Target: a minimum direct gap of 3.961 eV, within 0.100 eV. Candidates: 8 crystals that contain aluminium. Method: r2SCAN in VASP, one crystal per run. For each candidate we already have the volume per atom from previous calculations, as listed here:

| candidate | volume per atom (Å³) |
|---|---|
| AlIn2N3 (P3m1) | 13.8 |
| Al2InSbP2 (Imm2) | 24.7 |
| YScAlInN4 (Cm) | 12.1 |
| Sc2AlGaO6 (P-6m2) | 10.7 |
| AlAgSe2 (P-4m2) | 24.5 |
| AlGa2InAs4 (P-4m2) | 24.1 |
| Al2O3 (Pbcn) | 8.3 |
| ZnAlGaSe4 (I-4) | 24.2 |

Among crystals that contain aluminium, a larger volume per atom has mostly gone with a smaller minimum direct gap in earlier results, and this guides which candidate to try next. The first candidate is AlIn2N3, and its minimum direct gap comes out at 0.719 eV. To bring the value up toward the target, we try a smaller volume per atom. Al2O3, at 8.3 Å³, gives 6.602 eV. According to a straight line through the two most recent results, the target corresponds to a volume per atom of about 10.8 Å³. The candidate closest to this value is Sc2AlGaO6, with 10.7 Å³, and it produces 3.980 eV. This crystal meets the target of 3.961 eV within the tolerance, so it is the one we were looking for, found after three runs.